The task is to find, among 12 crystals that contain sodium, a crystal with a formation energy of -0.8036 eV/atom, to within 0.0700 eV/atom, calculating one candidate at a time with PBE in CP2K 2026.2.

Each candidate's mean nearest-neighbour distance is already known from earlier calculations, and the table below lists them:

| candidate | mean nearest-neighbour distance (Å) |
|---|---|
| Na2HgGeO4 (Pmm2) | 2.14 |
| NaGaSi2O6 (C2/c) | 1.74 |
| NaAlO2 (P4_12_12) | 1.91 |
| Na2MoO4 (spinel) | 1.98 |
| NaScPd6O8 (Pm-3) | 2.11 |
| Na3TaNb2O9 (Amm2) | 2.04 |
| NaLiNb2O6 (R3) | 1.98 |
| Na6TeC (Pmmm) | 2.69 |
| Na6InAuS4 (R-3) | 2.64 |
| NaCoO2 (R-3m) | 2.06 |
| NaBiO2 (R-3m) | 2.48 |
| Na2HgO2 (I4/mmm) | 2.15 |

Earlier results for crystals that contain sodium show that a larger mean nearest-neighbour distance mostly goes with a higher formation energy, and we use that to pick the next candidate.

The first candidate is Na6TeC, with a formation energy of 0.2569 eV/atom.

We're above the target, so we pick NaBiO2, whose mean nearest-neighbour distance of 2.48 Å is smaller. That gives -1.2731 eV/atom.

A straight line through the last two results puts the target at a mean nearest-neighbour distance of about 2.54 Å. Among the candidates left, Na6InAuS4 comes nearest with 2.64 Å, and it gives -0.7625 eV/atom.

So this is the crystal we were looking for.